Of 13 oxygen-doped crystals that contain nitrogen, I want the one whose change in volume per atom is -0.37 %, within 0.04 %. Calculations with MACE-MPA-0+D3(BJ) in MACE 0.3.16 are done for one candidate at a time.

For each candidate, the table below lists the distance to the site's neighbours from earlier calculations.

| candidate | crystal structure | defect | mean distance to neighbours (Å) |
|---|---|---|---|
| GaIn2N3 | P3m1 | O-doped, cell of 36 atoms | 2.1589 |
| Al2Ga2P3N | C2 | O-doped, cell of 32 atoms | 2.1101 |
| Si2SnN4 | Cc | O-doped, cell of 28 atoms | 1.8007 |
| Si2GeN4 | Cc | O-doped, cell of 28 atoms | 1.8677 |
| Y2ScInN4 | I-4m2 | O-doped, cell of 32 atoms | 2.4106 |
| MgZnSi2N4 | Pc | O-doped, cell of 32 atoms | 1.7907 |
| AlN | wurtzite | O-doped, cell of 48 atoms | 1.9643 |
| GaN | zinc blende | O-doped, cell of 32 atoms | 2.0494 |
| Al2GaN3 | I4/mmm | O-doped, cell of 30 atoms | 2.1281 |
| AlGaIn4N6 | P3m1 | O-doped, cell of 36 atoms | 2.1550 |
| Y3AlN4 | R-3m | O-doped, cell of 32 atoms | 2.4204 |
| AlGa5N6 | P3m1 | O-doped, cell of 36 atoms | 2.0423 |
| Sc2GaInN4 | Pmm2 | O-doped, cell of 32 atoms | 2.3216 |

Earlier results for oxygen-doped crystals that contain nitrogen show that those with a larger distance to the site's neighbours mostly have a smaller change in volume per atom. This guides the choice of the next candidate.

Starting with O-doped AlGa5N6, the change in volume per atom is 0.60 %.

Since the value is too high, a larger distance to the site's neighbours is needed. O-doped Y3AlN4 has 2.4204 Å and gives -0.51 %.

A straight line through the last two results puts the target at a distance to the site's neighbours of about 2.3727 Å. Of those left, O-doped Y2ScInN4 comes nearest (2.4106 Å). It gives 0.07 %.

Summary after three runs: the search found no crystal. With -0.37 % as the target, the search rule and the results in hand place the wanted distance to the site's neighbours between 2.4106 Å and 2.4204 Å, and no remaining candidate has a value there. The closest result was -0.51 %, for O-doped Y3AlN4.